### Thickness of a film with (001) faces as a means of setting the band gap of BaO (rock salt)

We seek the thickness of a film with (001) faces at which the band gap of BaO (rock salt) equals 3.307 eV to within 0.010 eV. The calculations use HSE06@PBE as implemented in GPAW. Relaxation of the crystal structures had been carried out earlier, with r2SCAN. Runs are limited to 5.5, 8.2, 11 and 13.7 Å, and no intermediate settings are available.

A first calculation is made at 8.2 Å and gives 3.252 eV. This is too low, and a single run does not show which way to go, so a second run is made at 5.5 Å. It gives 3.112 eV. Since the last step moved away from the target, the next setting is 11 Å, in the opposite direction. The result is 3.306 eV. With 3.306 eV at 11 Å, the target is reached, and the search stops after three runs.